## Selecting from crystals that contain arsenic by volume per atom

Problem: which of the 12 crystals that contain arsenic has a volume per atom of 24.849 Å³, to within 0.400 Å³? The volume per atom is calculated with r2SCAN in GPAW 26.7.0, one candidate at a time.

The mean atomic mass, already known for each candidate, is listed below.

```
candidate      structure  mean atomic mass (u)
GaInAs2             Imma                 83.60
Ga2CdSiAs4         I-42m                 72.45
SrCo2As2          I4/mmm                 71.07
InTlAsP             Pmm2                106.27
Ge3As4              P6_3                 73.94
Al2GaInSb2As2         Pm                 78.98
In6Sb5As            P3m1                114.39
Ga4BiAs3            Pmm2                 89.08
B3Sb2As             Imm2                 58.48
AlInAsP             P3m1                 61.92
AlIn2As2P          I-4m2                 72.91
Ga2BiAs            P-4m2                105.84
```

Earlier results for crystals that contain arsenic show that those with a higher mean atomic mass mostly have a larger volume per atom. This guides the choice. We begin with Ga2BiAs, which gives 27.130 Å³. The value is too high. Moving to a lower mean atomic mass, Ga4BiAs3 (89.08 u) gives 24.905 Å³. We have found the crystal matching 24.849 Å³, after two runs.